Problem: at which pressure does the density of Al2Cu (antifluorite) reach 4.489 g/cm³, to within 0.030 g/cm³? We answer this with PBEsol calculations in GPAW. Keep in mind that calculations are available only at 0, 5, 10 and 20 GPa, so the answer has to be one of these settings.

At 0 GPa, the first calculation yields 4.130 g/cm³. So far the result is too low. Recall that pressure raises the density. Following that, we try 10 GPa next and obtain 4.478 g/cm³. This is within the tolerance, so the search stops here.